Candidates among crystals of three elements for a set band gap

The target is a band gap of 2.773 eV with a tolerance of 0.100 eV, among 10 crystals of three elements. Calculations use RPBE in GPAW, one candidate at a time. Structure relaxation had been done beforehand with PBE. The candidates and their known mean atomic masses:

```
candidate	structure	mean atomic mass (u)
HfTi3O8	P3m1	37.51
HfSiTe	P4/nmm	111.39
NiPdBi2	P-3m1	145.77
VCoSi	Pnma	45.99
Mg2BiCl	R3m	73.26
Al3InO6	Cm	29.18
TaAsO4	Pnna	53.31
CdSnO2	Pm	65.78
MgZnO2	P3m1	30.42
PtPb3S8	R-3m	89.43
```

In earlier results on crystals of three elements, the band gap was mostly smaller for those with a higher mean atomic mass. This trend guides the choice.

HfTi3O8 is calculated first and gives 3.475 eV. To bring the value down, the next choice has a higher mean atomic mass: TaAsO4, with 53.31 u, giving 2.825 eV. The result meets the target, so this crystal ends the search.